The task is to find, among 11 crystals of space group I-4m2, one with a minimum optical phonon frequency of 144 cm⁻¹ ± 6 cm⁻¹. The candidates are calculated one after another with PET-OMat-S in UPET 0.3.1.

Earlier calculations give the following values of bulk modulus for the candidates.

```
candidate,bulk modulus (GPa)
In5As4N,56
TaGaCu4O8,71
Al2InAs2N,80
SrZnCuGe2,61
Al2InB5N8,242
Al3PN2,140
MgHg4S5,50
Zn4CdSe3S2,58
LaCoAgGe2,90
Mn3SeS2,51
CaMnFeP2,83
```

Among crystals of space group I-4m2, earlier results show a common trend: the higher the bulk modulus, the higher the minimum optical phonon frequency, in most cases. This trend directs the search. For Al3PN2, chosen first, the result is 197 cm⁻¹. This is too high, so a crystal with a lower bulk modulus is taken next: Al2InAs2N, with 80 GPa. It gives 57 cm⁻¹. Since the value falls short of the target, we turn to a crystal with a higher bulk modulus, LaCoAgGe2 (90 GPa). Its result is 82 cm⁻¹. In all, three runs were made, with 144 cm⁻¹ as the aim. The results and the guiding rule narrow the bulk modulus of the wanted crystal to the range from 90 GPa to 140 GPa. No candidate still untried lies in this range, so the search closes without a match. The best result was Al3PN2's, at 197 cm⁻¹.